Which of 12 crystals of two elements had a band gap of 0.980 eV, within 0.100 eV? We calculated one candidate after another with revPBE in GPAW 26.7.0. Structural relaxation had been done separately, with rev-vdW-DF2. The mean atomic mass was already known for each candidate and is listed below.

\begin{tabular}{lrr}
\hline
candidate & structure & mean atomic mass (u) \\
\hline
FeTe2 & P6\_3/mmc & 104 \\
ReTe2 & P6\_3/mmc & 147 \\
PbSe & rock salt & 143 \\
PbSe & Cmcm & 143 \\
GaN & P6\_3/mmc & 42 \\
MoTe2 & P6\_3/mmc & 117 \\
BN & Fmm2 & 12 \\
HfTe2 & P6\_3/mmc & 145 \\
CoCl2 & CdI2 type & 43 \\
AlN & P6\_3/mmc & 20 \\
PbSe & zinc blende & 143 \\
BN & P-6m2 & 12 \\
\hline
\end{tabular}

Among crystals of two elements, earlier results had shown that the band gap was mostly smaller where the mean atomic mass was higher. We used this to pick candidates.

We started with FeTe2, which gave 0.000 eV. The value fell short of the target, so we moved to a lower mean atomic mass and took CoCl2 (43 u), which gave 0.457 eV. This was too low, so the next candidate had a lower mean atomic mass: AlN, at 20 u. It gave 1.951 eV. The linear estimate pointed to a mean atomic mass of about 35 u. Among the remaining candidates, GaN was nearest with 42 u, and it gave 1.468 eV. The search ended without a match. Going by the results so far and the rule that guided the search, the wanted crystal should have had a mean atomic mass between 42 u and 43 u, but none of the untried candidates fell in that range. The closest result was that of GaN, at 1.468 eV.